Which of 11 crystals of space group R-3m that contain sulfur has a maximum zone-centre phonon frequency without LO shift of 253 cm⁻¹, within 4 cm⁻¹? The maximum zone-centre phonon frequency without LO shift is calculated for one candidate at a time, with PET-OMat-S in UPET. The following table gives the mean nearest-neighbour distance of each candidate. All values come from earlier calculations.

```
candidate   mean nearest-neighbour distance (Å)
Pb8Te4SeS3                               3.1076
NaVS2                                    2.5575
ZnSnS2                                   2.6795
AuBiS2                                   2.7821
BaSnS2                                   3.0558
K4SeS                                    3.2591
Ge8Te4SeS3                               2.8292
Sn8Te4SeS3                               3.0228
Mn2SeS                                   2.5657
Pb5Se4S                                  3.0793
Sn5Se4S                                  2.9990
```

The search relies on earlier results for crystals of space group R-3m that contain sulfur. In these, the maximum zone-centre phonon frequency without LO shift is mostly lower where the mean nearest-neighbour distance is larger. The search starts with Sn5Se4S, which gives 199 cm⁻¹. The result is below the target. AuBiS2 has a smaller mean nearest-neighbour distance (2.7821 Å) and is tried next. It gives 230 cm⁻¹. The two latest results on a straight line point to a mean nearest-neighbour distance near 2.6212 Å. Of the remaining crystals, Mn2SeS is closest, with 2.5657 Å. It gives 234 cm⁻¹. That is too low. Next comes a crystal with a smaller mean nearest-neighbour distance: NaVS2, at 2.5575 Å. It gives 294 cm⁻¹. No crystal found. Expected mean nearest-neighbour distance: between 2.5575 Å and 2.5657 Å, going by the results and the rule used to guide the search. No candidate left to try lies in that interval. Best result was Mn2SeS, with 234 cm⁻¹.